### Matching a target volume per atom within crystals that contain aluminium

This search goes through 11 crystals that contain aluminium to find one with a volume per atom of 25.937 Å³, within 0.400 Å³. The volume per atom is calculated for one candidate at a time, using r2SCAN in VASP. For each candidate the mean atomic mass is already available:

```
candidate	structure	mean atomic mass (u)
AlSiCN	P3m1	20
Cr3AlN	Pm-3m	39
AlGaIn6N8	Cm	56
ScAl2InAs4	P4/mmm	64
AlGaIn2N4	I-42m	48
Al4GaCo5	P4/mmm	47
Al2GaBAs4	Cm	54
AlGaCu2Se2S2	C2	56
AlCo6P4	P-6m2	46
Al3In2SbAs4	Cm	73
LaSc2AlN4	P2/m	39
```

Earlier results for crystals that contain aluminium show that those with a higher mean atomic mass mostly have a larger volume per atom. We use that to pick the next candidate.

The first candidate is LaSc2AlN4, and its volume per atom comes out as 12.781 Å³.

To bring the value up, we choose a crystal with a higher mean atomic mass, namely Al3In2SbAs4 (73 u). The result is 26.085 Å³.

This crystal meets the target of 25.937 Å³ within the tolerance, and the search ends.